### Screening crystals of space group C2/m that contain nitrogen by their density

Here 12 crystals of space group C2/m that contain nitrogen are checked one at a time for a density of 7.5 g/cm³, to within 0.4 g/cm³, using SevenNet-0 in SevenNet. Already known for all candidates is the mean atomic mass, listed below.

```
candidate  mean atomic mass (u)
Sc3InN4                    38.2
Sc5AlN6                    28.0
HfTa2W4N7                  98.1
Mg2TaN3                    45.3
Sc6AlN7                    28.2
Zr4CN3                     52.4
Ti4CN3                     30.7
Ti5SnN6                    36.8
HfTa5N6                    97.3
Hf4CN3                     96.0
Bi4N3F3                    93.5
ZrNbN2                     53.0
```

The choice is guided by earlier results for crystals of space group C2/m that contain nitrogen. There, crystals with a higher mean atomic mass mostly had a higher density.

For Mg2TaN3, the first candidate, the calculation gives 7.0 g/cm³. The last result sits below the target. Next comes Zr4CN3, with its higher mean atomic mass of 52.4 u, and it gives 6.9 g/cm³. Zr4CN3 went the wrong way, which shows that the mean atomic mass alone does not settle it. Since the result is too low, we turn to Bi4N3F3, which has a higher mean atomic mass (93.5 u). It gives 8.8 g/cm³. The result is too high. We move to ZrNbN2, whose mean atomic mass is lower at 53.0 u, and get 7.6 g/cm³. That fits the target of 7.5 g/cm³. The crystal is found after four runs.